### Finding the share of In replaced by Al that gives GaInSb2 (C222) a chosen mean nearest-neighbour distance

Calculations in VASP with PBEsol are used here. They should find the share of In replaced by Al at which GaInSb2 (C222) reaches a mean nearest-neighbour distance of 2.8147 Å, within 0.0040 Å. The choice of settings is fixed. Calculations can be done at 0, 33.3, 66.7 and 100 %, and at no other values.

We start at 100 %. The result is 2.8048 Å. The first run used the setting at one end of the range. Its result was too low. Only settings on one side remain, so 66.7 % comes next. It gives 2.8158 Å. Close enough. The target of 2.8147 Å is reached, and the search ends after two runs.